To identify which of 15 crystals that contain bismuth has a formation energy of -0.77 eV/atom within 0.07 eV/atom, we calculate the candidates one at a time with PBEsol in VASP.

Earlier calculations provide the mean nearest-neighbour distance for every candidate, as the following table shows.

| candidate | mean nearest-neighbour distance (Å) |
|---|---|
| Bi4INO4 (C2/m) | 2.3313 |
| MgAuBi (P4/nmm) | 2.8501 |
| Cs2BiSbTe4 (C2/m) | 3.2586 |
| In5BiSb4 (Cm) | 2.8295 |
| Ca2HfMnBi4 (P-4m2) | 3.0523 |
| AlHgBiTe4 (I-4) | 2.7304 |
| Sr2RuBiO6 (Fm-3m) | 2.1704 |
| YbMn2BiSb (P3m1) | 2.7360 |
| AlSn2BiO6 (Fm-3m) | 2.0972 |
| CsKAgBiI6 (F-43m) | 3.1856 |
| CaZrPd4Bi2 (R-3m) | 2.7882 |
| Mg3Bi2 (Pn-3m) | 2.9268 |
| ScBi3O6 (P3m1) | 2.2828 |
| KSnBi (P6_3mc) | 3.1856 |
| SrCaFeBiO6 (F-43m) | 2.0897 |

For crystals that contain bismuth, earlier results link a larger mean nearest-neighbour distance to a higher formation energy in most cases, which directs the search.

Starting with YbMn2BiSb, we find a formation energy of -0.14 eV/atom. This is too high, so we turn to a crystal with a smaller mean nearest-neighbour distance: Bi4INO4, with 2.3313 Å, gives -0.74 eV/atom. This crystal meets the requirement, and no further candidates need checking.